### Crystals of space group P-43m that contain tin screened for a target elastic constant C11

Calculations with GFN1-xTB in tblite 0.8.0 are used to search 8 crystals of space group P-43m that contain tin. The target is an elastic constant C11 of 99.11 GPa, with a tolerance of 2.00 GPa. One candidate is calculated at a time.

For each candidate, the mean nearest-neighbour distance has already been calculated. We collect these values here.

| candidate | mean nearest-neighbour distance (Å) |
|---|---|
| Ge5Sn3 | 2.5430 |
| Si5Sn3 | 2.4724 |
| SiSn7 | 2.6972 |
| Ge3Sn5 | 2.6624 |
| Ge7Sn | 2.5221 |
| Si7Sn | 2.4400 |
| Si3Ge4Sn | 2.4809 |
| Si3SnC4 | 1.9447 |

Earlier results suggest a rule that holds for crystals of space group P-43m that contain tin. Where the mean nearest-neighbour distance is larger, the elastic constant C11 is mostly lower. We follow this rule in choosing candidates.

The first candidate is Ge5Sn3. Its elastic constant C11 comes out as 92.15 GPa.

The value is too low. A smaller mean nearest-neighbour distance is called for, so Ge7Sn comes next (2.5221 Å). The result is 100.90 GPa.

This crystal meets the requirement, and the search ends.